For SiGeO4 (I-4), which biaxial strain in the (001) plane brings the volume per atom to 14.85 Å³, give or take 0.03 Å³? We find out by running PBEsol in VASP. In this set of calculations, runs are possible at -3, -2, -1 and 0 % and nowhere in between.

Starting at 0 %, we obtain 15.47 Å³. The current value is too high. From physics, stretching a crystal usually gives it more volume, so the search moves on to -2 %. The result is 15.05 Å³. The last two runs, joined by a straight line, point to roughly -3.0 %. We take -3 %, the nearest option, which gives 14.84 Å³. This lands close enough to 14.85 Å³, and we stop.

Putting it all together, the runs appear below in the sequence they were carried out.

```
strain (%),volume per atom (Å³)
0,15.47
-2,15.05
-3,14.84
```